Identification among films that contain sulfur of a crystal with a given electron affinity

From a set of 10 films that contain sulfur, a crystal with an electron affinity of 4.899 eV (tolerance 0.030 eV) is sought. The calculations are carried out with PBE in VASP, for one candidate at a time. The following table lists the mean nearest-neighbour distance of the candidates, taken from previous calculations.

| candidate | crystal structure | film | mean nearest-neighbour distance (Å) |
|---|---|---|---|
| CdSO4(100) | Pmn2_1 | 9.9 Å | 1.62 |
| ZrSO(100) | P4/nmm | 5.4 Å | 2.29 |
| ScCuS2(11-20) | P3m1 | 3.8 Å | 2.30 |
| Mg5Se2S3(11-20) | R3m | 8.2 Å | 2.43 |
| ZnS(11-20) | wurtzite | 7.7 Å | 2.29 |
| Si4SO7(110) | – | 12 Å, S at the surface | 1.80 |
| NaS(10-10) | P-62m | 17.7 Å | 2.49 |
| PbS(001) | rock salt | 15.1 Å | 2.86 |
| Zn6Se5S(010) | Cm | 6.0 Å | 2.39 |
| MgSnS2(110) | P4/mmm | 5.6 Å | 2.55 |

Among films that contain sulfur, earlier results indicate that a larger mean nearest-neighbour distance mostly goes with a smaller electron affinity. The choice of candidates follows this trend.

The search begins with ZrSO(100), for which the calculated electron affinity is 4.043 eV. This lies below the target. With its smaller mean nearest-neighbour distance of 1.62 Å, CdSO4(100) is calculated next and gives 4.897 eV. This is close enough to the target of 4.899 eV, and the search concludes with this crystal after two runs.